Finding the biaxial strain in the (11-20) plane that gives HgTe (wurtzite) a chosen in-plane stress

Our question concerns HgTe (wurtzite): which biaxial strain in the (11-20) plane yields an in-plane stress of -0.464 GPa within 0.100 GPa? We proceed by running LDA calculations in VASP. Since calculations could be done at -1.5, -0.75, +0.75 and +1.5 % only, the question must be answered among these values.

A first calculation at +1.5 % yields 1.011 GPa. Because more stretching needs more tensile stress and the current value is too high, the search moves to -0.75 %. The result there is -0.484 GPa. We have thus reached -0.464 GPa within the tolerance, and the search finishes here.